# Which share of Se replaced by S brings the lattice parameter c of Zn2Hg4Te3Se3 (Pm) to a set value?

At which share of Se replaced by S does the lattice parameter c of Zn2Hg4Te3Se3 (Pm) reach 10.585 Å, within 0.009 Å? You answer this with PET-OMAD-S calculations in UPET. Only the settings 0, 33.3, 66.7 and 100 % are available for runs.

The first run, at 33.3 %, gives 10.663 Å. That is too high, and one run does not show which way to go, so the second run uses 0 %. It gives 10.732 Å.

Drawing a straight line through the last two results puts the target near 71 %. The run at 66.7 %, the nearest setting, gives 10.604 Å. The direction is right and the step too small. A run at 100 %, further on, gives 10.561 Å. The target of 10.585 Å lies between the results for 66.7 % and 100 %, which are neighbours among the available settings. Neither result falls within the tolerance, so the search ends without a match. The closest is 66.7 % with 10.604 Å, and linear interpolation puts the target at about 81 %.